At which biaxial strain in the (0001) plane does the mean nearest-neighbour distance of TaWSe4 (P-3m1) reach 2.5686 Å, within 0.0006 Å? We answer this with r2SCAN+D3(BJ) calculations in VASP. Runs are possible only at -0.5, 0, +0.5 and +1 %.

We start at +0.5 %. The result is 2.5646 Å. So far the value is too low. We know that stretching a crystal usually moves its atoms apart. The search therefore moves to +1 % and obtains 2.5686 Å. The result meets the target of 2.5686 Å within the tolerance. The search ends after two runs.